The question here is at which biaxial strain in the (0001) plane the strain normal to the plane of Al3SbAs2 (P3m1) reaches -0.437 %, within 0.040 %. We'll answer it with r2SCAN calculations in VASP. We can only run it at -1, -0.5, +0.5 and +1 %, so those are the settings to pick from.

Our first run is at -0.5 %, and it comes out at 0.216 %. We know that a crystal that is stretched in a plane usually gets thinner across it. With the current value too high, the sensible next step is +0.5 %, and that gives -0.212 %. The linear estimate from the last two runs puts the target at about +1.03 %. At +1 %, the nearest option, we get -0.419 %. That lands inside the tolerance around the target of -0.437 %, so we stop.